Task: find which of 10 crystals of three elements has a volume per atom of 13.46 Å³, within 0.30 Å³. The volume per atom is calculated for one candidate at a time with PBE in SIESTA. Each candidate is listed with its known mean atomic mass:

| candidate | structure | mean atomic mass (u) |
|---|---|---|
| ZrHgH6 | R-3m | 37 |
| CaZnO2 | P-6m2 | 34 |
| InAg6Sn | P4/mmm | 110 |
| Zr3HfN4 | Cmmm | 64 |
| ZnPtGe2 | P-3m1 | 101 |
| LiMgPt4 | P-6 | 135 |
| Sc2Sn2O7 | Fd-3m | 40 |
| RuWO5 | Pmma | 52 |
| Cu2SO | R-3m | 44 |
| BaTiO3 | P6_3/mmc | 47 |

Within crystals of three elements, candidates with a higher mean atomic mass have mostly shown a larger volume per atom in earlier results, which directs the selection.

The search starts with Cu2SO, whose volume per atom comes out as 11.97 Å³. Next, with a higher mean atomic mass: Zr3HfN4 (64 u), giving 12.13 Å³. Too low. A candidate with a higher mean atomic mass is next, ZnPtGe2 (101 u), which gives 18.78 Å³. After three runs, the search stops with no crystal found. The results and the guiding rule place the required mean atomic mass between 64 u and 101 u. None of the remaining candidates lies there, and the nearest value obtained is 12.13 Å³, for Zr3HfN4.